# Status of the search among crystals of space group I4/mmm for a wanted density

The question is which of 11 crystals of space group I4/mmm has a density of 2.70 g/cm³, within 0.10 g/cm³. I answer it by calculating the candidates one after another with PET-MAD-S 1.6 in UPET.

The following table lists the known mean atomic mass for each candidate.

| candidate | mean atomic mass (u) |
|---|---|
| SrAl4 | 39.11 |
| Ba3SnO4 | 74.34 |
| Ta2NbMo2C5 | 70.68 |
| Cs2InAgCl4F2 | 66.83 |
| Al2O3 | 20.39 |
| K2Na3I5 | 78.17 |
| CaC2 | 21.37 |
| SrC2 | 37.21 |
| K2PdH4 | 26.95 |
| BaC2 | 53.78 |
| CaSi2 | 32.08 |

To choose the next candidate, I relied on earlier results for crystals of space group I4/mmm: in these, a higher mean atomic mass mostly comes with a higher density. First I calculated Ba3SnO4, and the density is 6.14 g/cm³. Above target, so the next candidate is SrAl4, with a lower mean atomic mass of 39.11 u. It gives 2.93 g/cm³. From a linear estimate over the last two runs, the mean atomic mass should be about 36.59 u. The closest remaining candidate is SrC2 at 37.21 u, which gives 3.23 g/cm³. For SrC2 the value moved the wrong way, contrary to what the rule of thumb suggests. So the mean atomic mass does not decide everything, and I carry on. Since the result is too high, I moved to CaSi2, whose mean atomic mass is lower at 32.08 u. The result is 2.66 g/cm³. With this result, I have found the crystal I was looking for, after four runs.